## Finding the biaxial strain in the (001) plane that gives SrTiO3 (Imma) a target maximum zone-centre phonon frequency without LO shift

The task is to find the biaxial strain in the (001) plane at which SrTiO3 (Imma) has a maximum zone-centre phonon frequency without LO shift of 822.6 cm⁻¹, within 2.0 cm⁻¹. Calculations with PBE in VASP provide the answer. For this task, you pick your runs from -2.4, -1.6, -0.8 and 0 % and from nothing else.

Run one uses 0 % and returns 790.0 cm⁻¹. Since the first run sits at an end of the available range and falls short of the target, the search continues on the one side that is left. The next run uses -1.6 % and gives 810.7 cm⁻¹. A straight line through the last two runs reaches the target at about -2.52 %. The nearest available setting is -2.4 %, which gives 821.5 cm⁻¹. This lies within the tolerance, so the search stops.